Calculations with r2SCAN in VASP are used to find the biaxial strain in the (0001) plane at which NaCNO (R3m) has a strain normal to the plane of −0.69 %, within 0.07 %. Runs are possible only at the following settings: -1.5, -0.75, +0.75 and +1.5 %.

A first run is made at +0.75 % and gives −0.35 %. The value obtained so far is too high. Since a crystal that is stretched in a plane usually gets thinner across it, +1.5 % was run next, and −0.70 % was obtained. This is within the tolerance, and the search ends after two runs. Interpolation between the runs places exactly −0.69 % at about +1.479 %.